# Matching a target minimum direct gap within crystals of space group Cmcm

We search 8 crystals of space group Cmcm for a minimum direct gap of 2.70 eV within 0.10 eV, computing one candidate at a time with LAK in VASP. The crystal structures were relaxed with r2SCAN before these calculations.

The mean atomic mass is known for all candidates and appears in the following table.

\begin{tabular}{lr}
\hline
candidate & mean atomic mass (u) \\
\hline
ZrAl2O5 & 28.1 \\
NaNbO3 & 32.8 \\
MgSO4 & 20.1 \\
MgHf2O5 & 57.7 \\
TlPbI3 & 158.5 \\
NaSbO3 & 38.5 \\
CuAgS & 67.8 \\
AgC2N3 & 29.0 \\
\hline
\end{tabular}

We pick candidates with a simple rule that holds for crystals of space group Cmcm: a higher mean atomic mass usually comes with a smaller minimum direct gap. First you compute MgHf2O5 and get 5.49 eV. The result lies above the target. You move to a higher mean atomic mass and pick TlPbI3 (158.5 u), which yields 2.66 eV. That matches the target of 2.70 eV, and the search ends after two runs.